Density across crystals of three elements: search for a target value

Goal: a density of 7.7 g/cm³ (tolerance 0.2 g/cm³) among 11 crystals of three elements. Method: AM05 in SIESTA 5.4.2, one candidate per run. Known mean atomic mass of the candidates:

| candidate | mean atomic mass (u) |
|---|---|
| LiAlSi (half-Heusler) | 20.67 |
| Sc2InN3 (I-4m2) | 41.13 |
| Y2Ga3N5 (R-3m) | 45.70 |
| Hg3SeS2 (Imm2) | 124.14 |
| LiBiCl6 (R-3) | 53.58 |
| Na2BrCl (P4/mmm) | 40.33 |
| PbSbS2 (P6_3/mmc) | 98.27 |
| Ta3NbN2 (P3m1) | 110.63 |
| Ca3SiS (Pm-3m) | 36.08 |
| CuBiTe2 (R3m) | 131.93 |
| GaInN2 (P3m1) | 53.14 |

Earlier results for crystals of three elements link the two properties: a higher mean atomic mass mostly means a higher density. I pick the candidate accordingly.

I started with LiAlSi and obtained 2.0 g/cm³. Since the value falls short of the target, I took PbSbS2, whose mean atomic mass is higher at 98.27 u. The result was 5.9 g/cm³. The result is below the target. Next came Hg3SeS2, with a higher mean atomic mass of 124.14 u, which gave 7.8 g/cm³. That matches the target of 7.7 g/cm³ within the tolerance, so this is the crystal I was after.